### Finding the strain along [0001] under uniaxial stress that sets the transverse strain of Si4SnC5 (R3m)

For Si4SnC5 (R3m) we seek the strain along [0001] under uniaxial stress that brings its transverse strain to −0.148 %, allowing a tolerance of 0.020 %. The calculations are run with PBE in VASP. It should be borne in mind that the computations are limited to -1.6, -0.8, +0.8 and +1.6 %.

At −0.8 % the calculation gives 0.090 %.

As the current value is too high and a crystal that is stretched in one direction usually shrinks across it, the search moves to +1.6 %. This gives −0.158 %.

The value is now close enough to −0.148 %, and no further runs are needed.

If we interpolate between the calculated points, exactly −0.148 % corresponds to about +1.503 %.